To find the biaxial strain in the (001) plane at which C (diamond) has a density of 3.74 g/cm³ (within 0.01 g/cm³), I did a series of PBEsol runs with VASP. Bear in mind that the only settings available for runs are -3, -2, -1 and 0 %.

I started at -2 %, which gave 3.67 g/cm³. Because stretching a crystal usually lowers its density, a value that is too low tells you which side of the range to search. I therefore went to -3 % and got 3.74 g/cm³. That falls within the tolerance, so no further runs were needed.